Looking through crystals of space group Pm for a given effective hole mass

This entry records a search among 8 crystals of space group Pm for an effective hole mass of 0.16 mₑ, within 0.04 mₑ. I run AM05 in SIESTA for one candidate at a time. The crystal structures were relaxed beforehand with PBE, not with the method used here. From earlier calculations I already have the band gap for every candidate, listed below.

| candidate | band gap (eV) |
|---|---|
| Al2Ga2AsP3 | 1.36 |
| Si5PbN8 | 1.62 |
| Al3SbAs2 | 0.96 |
| ZrSi5N8 | 2.45 |
| HfSi5N8 | 2.74 |
| Si5GeN8 | 3.83 |
| Al2GaBN4 | 3.27 |
| BeCd2HgTe4 | 0.67 |

Among crystals of space group Pm, a larger band gap has mostly gone with a larger effective hole mass in earlier results, so I let that guide which candidate to try.

I start with Si5GeN8, which gives 1.04 mₑ. Too high, so I move to a smaller band gap and pick ZrSi5N8 (2.45 eV). The result is 1.13 mₑ. The rule of thumb fails for ZrSi5N8: the result moved away from the target. Clearly the band gap is not all that matters. I keep searching. To bring the value down I go to a smaller band gap: BeCd2HgTe4 at 0.67 eV gives 0.15 mₑ. The result for BeCd2HgTe4 is 0.15 mₑ, which meets the target. In total I made three runs.